Finding a chosen formation energy among crystals of space group R3m

Goal: among 10 crystals of space group R3m, find one with a formation energy of −1.77 eV/atom (tolerance 0.07 eV/atom). Each candidate is calculated separately in Quantum ESPRESSO 7.5 at the PBEsol level.

The table below gives the volume per atom of the candidates as found in earlier calculations.

| candidate | volume per atom (Å³) |
|---|---|
| Cd4HgSe4S | 27.68 |
| MgCdO2 | 13.90 |
| In7AsP6 | 25.72 |
| Ge4SnTe5 | 27.08 |
| Zr3CN | 14.71 |
| In5BiSb4 | 35.30 |
| Ga5As3P2 | 21.62 |
| Ga5Sb2As2P | 24.43 |
| Zr2Hf3NO4 | 11.62 |
| CdSiN2 | 12.10 |

Among crystals of space group R3m, a larger volume per atom mostly goes with a higher formation energy, according to earlier results. The choice follows this.

First candidate: In7AsP6, with a formation energy of −0.20 eV/atom.

Since the value is too high, a crystal with a smaller volume per atom is chosen next. This is Zr2Hf3NO4, with 11.62 Å³, and it gives −2.26 eV/atom.

The last two results, joined by a straight line, point to a volume per atom of about 14.97 Å³. Taking Zr3CN, at 14.71 Å³, gives −1.21 eV/atom.

Drawing a straight line through the two latest points gives a volume per atom of roughly 13.06 Å³. MgCdO2, with 13.90 Å³, is nearest and yields −1.79 eV/atom.

This is the crystal that was looked for, so the search stops here.